# CsCl (rock salt): lattice parameter a as a function of pressure

Calculations with PET-OMAD-S, performed in UPET 0.3.1, were used to establish at which pressure the lattice parameter a of CsCl (rock salt) came to 6.55 Å within a tolerance of 0.03 Å. The calculations were restricted to 0, 1.5, 3 and 6 GPa, and no other settings were available.

Starting at 0 GPa, the calculation gave a value of 6.89 Å. The current value was too high, and because pressure usually shortens the lattice parameters, the search turned to the side this implied. At 3 GPa the result was 6.57 Å. This value satisfied the tolerance set for the target, and the search finished after two runs in total.